# On the strain along [010] under uniaxial stress required for a given minimum direct gap in Ga4In4Se7S (Pm)

The aim is to find the strain along [010] under uniaxial stress at which Ga4In4Se7S (Pm) has a minimum direct gap of 0.842 eV, to within 0.020 eV. Calculations were carried out with r2SCAN+D3(BJ) in GPAW. Only the following settings can be computed: -2.4, -1.2, 0, +1.2 and +2.4 %.

The search begins at 0 %, where the result is 0.942 eV. The value is too high. To establish which way to move, a further run is made at −2.4 %, with the result 1.124 eV. Fitting a straight line to the two most recent points suggests about +1.3 %. The closest setting that can be used is +1.2 %, where the result is 0.850 eV. This value meets the target within the tolerance, and the search is therefore complete.